**Screening crystals that contain indium for a target bulk modulus**

Using PET-OMat-S in UPET 0.3.1, I went through 10 crystals that contain indium one at a time to find one with a bulk modulus of 76.83 GPa, allowing 4.00 GPa. The table below lists the volume per atom of each candidate, taken from earlier calculations.

\begin{tabular}{lrr}
\hline
candidate & structure & volume per atom (Å³) \\
\hline
Sr4In2PN & Amm2 & 30.7 \\
InAu2Pd & P4/mmm & 18.0 \\
AlInBSb3 & Cc & 27.6 \\
YInN2 & C2/m & 14.0 \\
In2Ni2Cu & P3m1 & 16.4 \\
InTlTe2 & I4/mcm & 34.9 \\
Al2In3BSb3P3 & P31m & 26.1 \\
Al3InP4 & P-43m & 22.1 \\
Al2In2SbP3 & Amm2 & 25.6 \\
GaIn3 & Cmmm & 25.3 \\
\hline
\end{tabular}

I relied on a trend seen in earlier results for crystals that contain indium: a larger volume per atom mostly came with a lower bulk modulus.

I started with YInN2, which gave 146.70 GPa.

The result was above the target, so the next candidate needed a larger volume per atom. I chose GaIn3 (25.3 Å³), which gave 41.49 GPa.

A straight line through the last two results put the target at a volume per atom of about 21.5 Å³. Of the crystals left, Al3InP4 came nearest (22.1 Å³), and it gave 75.23 GPa.

The result was within the tolerance, so the search among the crystals ended here after three runs.